One at a time, candidates from 12 crystals that contain tin are calculated with PET-MAD-S 1.6 in UPET until one shows a Young's modulus of 307 GPa, within 4 GPa. The mean nearest-neighbour distance of every candidate is known from previous calculations and is collected in the following table.

| candidate | mean nearest-neighbour distance (Å) |
|---|---|
| TiSn2N4 (I-42d) | 1.9609 |
| CuPdSn8 (C222) | 2.7770 |
| Si8Ge6SnPb5 (Pm) | 2.5120 |
| Li8SnO6 (P6_3cm) | 1.9430 |
| Cu3Ag3Sn2 (Pm) | 2.7437 |
| GeSn2C (Pmn2_1) | 2.3037 |
| Ge4Sn4Te7Se (Cm) | 2.8400 |
| Pt3Sn (Cu3Au type) | 2.8411 |
| HfGe2SnO8 (Cmm2) | 1.9222 |
| ZnCu2SnSe2S2 (P-4) | 2.3597 |
| Ag6SnBi (Pmm2) | 2.9494 |
| Cu3Ag2PdSn2 (Pm) | 2.7226 |

Previous results for crystals that contain tin show mean nearest-neighbour distance and Young's modulus mostly moving in opposite directions, those with a larger mean nearest-neighbour distance having a lower Young's modulus. This guides the selection. ZnCu2SnSe2S2 is taken first, with a result of 71 GPa. Since the value is too low, HfGe2SnO8 is chosen next for its smaller mean nearest-neighbour distance of 1.9222 Å. It yields 304 GPa. This crystal meets the target, and the search ends after two runs.